### Determination of the biaxial strain in the (110) plane at which SiC (zinc blende) attains a prescribed mean nearest-neighbour distance

This problem asks for the biaxial strain in the (110) plane that brings the mean nearest-neighbour distance of SiC (zinc blende) to 1.9036 Å, within 0.0009 Å. Each run is a PBEsol calculation in Quantum ESPRESSO 7.5. Only the settings 0, +1, +2 and +3 % are available for the runs.

A first run is made at 0 %. It gives 1.8862 Å. It is known that stretching a crystal usually moves its atoms apart. As the value so far is too low, the next setting lies on the side this indicates, and the run at +1 % gives 1.8920 Å. A straight line through the last two runs reaches the target at about +3.0 %. The nearest available setting is +3 %, which gives 1.9034 Å. This is within the tolerance, and the search ends here.